The question is at which share of La replaced by Y the maximum zone-centre vibration frequency of La (fcc) reaches 137 cm⁻¹, within 2 cm⁻¹. I answered it with PBEsol calculations in VASP. Only 0, 25, 50, 75 and 100 % are available as settings for the runs.

Starting at 25 %, the result is 121 cm⁻¹. This falls short of the target. A second run at 50 % is needed to see which way to move, and it gives 124 cm⁻¹. That moved toward the target without reaching it, so the next run is at 75 %. It gives 128 cm⁻¹. The direction was right, but the step was too small. Going further to 100 % gives 137 cm⁻¹. That result is within the tolerance of the target, which ends the search.